Selecting a crystal from crystals that contain selenium by its effective hole mass

The aim of this numerical experiment is to find, among 14 crystals that contain selenium, one whose effective hole mass is 0.44 mₑ within 0.02 mₑ. The effective hole mass is calculated with mBJ in VASP 6.6.1, one candidate at a time. As a preliminary step, the crystal structures had been relaxed with PBEsol, and these structures were then used unchanged.

Values of the band gap from earlier calculations are available for all candidates and are listed below.

```
candidate    structure  band gap (eV)
Mg3PbSe4         P-43m          2.312
LiZnPSe4           I-4          2.249
MgZn3SeS3          R3m          3.165
ZnIn2Se4           I-4          1.969
GaInTl2Se4       I-42m          1.064
Tl2SnSe3           P-1          0.997
Mg3CdSe4         P-43m          3.340
AlInSe3           R-3c          0.715
Mg2Zn3CdSe6       P3m1          2.508
Mg3ZnSe4         P-43m          3.602
ZnPbSeS            R3m          0.742
MgBeSe2           P3m1          3.817
Mg4TeSe2S         P2/m          1.687
MgZn4SeS4          R3m          3.156
```

In earlier results for crystals that contain selenium, those with a larger band gap have mostly shown a larger effective hole mass too, and the selection of candidates relies on this.

The search starts with LiZnPSe4, whose effective hole mass is calculated to be 0.89 mₑ. This is too high, so the next candidate should have a smaller band gap. We choose AlInSe3, whose band gap is 0.715 eV, and obtain 0.18 mₑ. The straight line through the last two results hits the target near 1.277 eV in band gap. Of the crystals left, GaInTl2Se4 is nearest, with 1.064 eV. It comes out at 0.50 mₑ. From the last two results on a straight line, the target lies at about 0.999 eV in band gap. The run on Tl2SnSe3 (0.997 eV) gives 0.40 mₑ. With the target set at 0.44 mₑ, the computed values and the rule behind the search indicate that the crystal sought should have a band gap somewhere between 0.997 eV and 1.064 eV. None of the untried candidates lies in that range, so the search ends after four runs. The result that came nearest was 0.40 mₑ, obtained for Tl2SnSe3.